Matching a wanted lattice parameter b in K4AgAuSb2 (C2/m) by changing the share of Sb replaced by Bi

At what share of Sb replaced by Bi does K4AgAuSb2 (C2/m) reach a lattice parameter b of 10.765 Å, to within 0.010 Å? I run PBE calculations in VASP 6.6.1 to answer that. The available runs cover 0, 25, 50, 75 and 100 %, with nothing in between.

I start at 100 % and get 10.812 Å. The first run was made at an extreme of the available settings, and the value obtained was too high. Only the settings on one side therefore remain, and 75 % is taken next. It gives 10.759 Å.

This lies within the tolerance, so I stop the search. Interpolating between the runs, exactly 10.765 Å would come at about 77.8 %.